### Search among crystals that contain barium for a given mean nearest-neighbour distance

Among 12 crystals that contain barium, one with a mean nearest-neighbour distance of 1.99 Å, within 0.06 Å, was sought by calculating candidates in sequence with the unnamed code and r2SCAN.

Below, each candidate is listed with its mean atomic mass, which is already known.

| candidate | mean atomic mass (u) |
|---|---|
| Ba2Sr3Ta2Nb2O15 (P3m1) | 55 |
| BaSr (CsCl type) | 112 |
| BaHfCr2O7 (Imma) | 48 |
| BaSr2MgSi2O8 (P-3m1) | 37 |
| BaZrO3 (I4/mcm) | 55 |
| Ba2Fe2Se2Br2O (I4/mmm) | 80 |
| Ba6BiSbN2 (P-6m2) | 118 |
| Ba10Al10InBi (Pmm2) | 89 |
| BaSrTe2 (R-3m) | 120 |
| BaYSe2F (P4/mmm) | 81 |
| BaRh2 (cubic Laves) | 114 |
| BaSr2CaSb2O (I4mm) | 87 |

Earlier results show a tendency among crystals that contain barium: a higher mean atomic mass mostly goes with a larger mean nearest-neighbour distance. This served as a guide for the choice.

1. I began with Ba6BiSbN2, which gave 2.91 Å.
2. As the result was above the target, the next candidate needed a lower mean atomic mass. BaYSe2F, with 81 u, gave 2.70 Å.
3. To bring the value down, I chose BaHfCr2O7, whose mean atomic mass is lower at 48 u. Its result was 1.98 Å.

That places the crystal within the tolerance, and the search among the candidates ended there.